At which biaxial strain in the (0001) plane does the volume per atom of LaPrZn6Si4 (P6/mmm) reach 16.9 Å³, within 0.1 Å³? We answer this with PBEsol calculations in the unnamed plane-wave code. The setting can take the values -2.4, -1.2, 0 and +1.2 %, and runs at intermediate settings are not possible.

Starting from 0 %, the calculation returns 17.3 Å³.

So far the result is too high. It is known that stretching a crystal usually gives it more volume. This points to -2.4 % as the next setting, which yields 16.9 Å³. This is within the tolerance, so the search stops here.